This section describes a search for the share of Cs replaced by Rb that brings the lattice parameter a of CsAu (CsCl type) to 4.2386 Å, with a tolerance of 0.0080 Å. All runs use PET-MAD-S 1.6 in UPET 0.3.1. Only the settings 0, 25, 50, 75 and 100 % are available for runs.

The initial setting is 75 %, for which the calculation gives 4.1230 Å. Because a single run gives no indication of how the setting should be changed to raise the value, a second run is performed at 100 %. The result is 4.0714 Å.

From a linear estimate based on the last two results, the target is expected near 19 %. The closest setting that can be used is 25 %, where 4.2164 Å is obtained. The value moved toward the target without reaching it. The setting is therefore advanced further, to 0 %, where 4.2553 Å is obtained. The search ends without a match. Between 0 % and 25 %, which are neighbours among the available settings, the target of 4.2386 Å is crossed, yet both results fall outside the tolerance. 0 % comes closest, giving 4.2553 Å. Linear interpolation places the target at about 11 %.